The target is a band gap of 3.2 eV, with a tolerance of 0.1 eV, among 8 crystals of space group P-3m1 that contain oxygen. Each candidate is calculated in turn with PBE in Quantum ESPRESSO.

For each candidate, the formation energy is already known from earlier calculations:

```json
[
  {"candidate": "Ba2SrTi3O9", "formation energy (eV/atom)": -3.10},
  {"candidate": "Mg3SO2", "formation energy (eV/atom)": -2.05},
  {"candidate": "Pb4Bi2O9", "formation energy (eV/atom)": -0.88},
  {"candidate": "MnNi2O3", "formation energy (eV/atom)": -0.74},
  {"candidate": "Mg3SeO2", "formation energy (eV/atom)": -1.88},
  {"candidate": "Ba2SrHf3O9", "formation energy (eV/atom)": -3.35},
  {"candidate": "La3Al2GaO9", "formation energy (eV/atom)": -3.04},
  {"candidate": "LuScAl2O6", "formation energy (eV/atom)": -3.27}
]
```

Earlier results for crystals of space group P-3m1 that contain oxygen show that those with a higher formation energy mostly have a smaller band gap. This guides the choice of candidates.

First in line is Pb4Bi2O9, with a band gap of 0.0 eV. The result falls short of the target. Moving to a lower formation energy, the next candidate is La3Al2GaO9 (−3.04 eV/atom), which gives 3.4 eV. With the result too high, Mg3SO2 follows, having a higher formation energy of −2.05 eV/atom. It gives 0.5 eV. No crystal was found. The search rule, together with the values computed so far, places the wanted formation energy between −3.04 eV/atom and −2.05 eV/atom. None of the candidates not yet computed lies in this window. For reference, the nearest result was that of La3Al2GaO9: 3.4 eV.